The aim is to find, among 14 sheets that contain sulfur, one whose density of states near the Fermi level is 0.31 states/eV per atom within 0.02 states/eV per atom. Candidates are done one at a time, with rev-vdW-DF2 in VASP 6.6.1.

The mean nearest-neighbour distance of each candidate is known from earlier calculations. The table lists it.

```
candidate                    form  mean nearest-neighbour distance (Å)
ReWMo2S8                 2 layers                                2.407
PdPtTeS                  2 layers                                2.484
Nb2CS2               single layer                                2.337
NiPtS2                   2 layers                                2.247
HfCrTe2S2                2 layers                                2.534
CoPS3                single layer                                2.151
Mn2P2Te3S3               2 layers                                2.317
GeSb2S4       parallel, S over Sb                                2.657
ZrHfTaS6             single layer                                2.502
TaS2        turned 180°, S over S                                2.474
Hf2TeSeS2                2 layers                                2.616
TiSeS                    4 layers                                2.461
NiSO        turned 180°, O over S                                1.891
VWMoS6               single layer                                2.379
```

In sheets that contain sulfur, mean nearest-neighbour distance and density of states near the Fermi level mostly move in opposite directions, according to earlier results. So a larger mean nearest-neighbour distance points to a lower density of states near the Fermi level. This guides the choice.

The first calculation, for VWMoS6, gives 0.45 states/eV per atom. The result is above the target, so a crystal with a larger mean nearest-neighbour distance comes next. This is ZrHfTaS6, with 2.502 Å. Its result is 0.33 states/eV per atom. Its value meets the target of 0.31 states/eV per atom. This is the crystal that was looked for.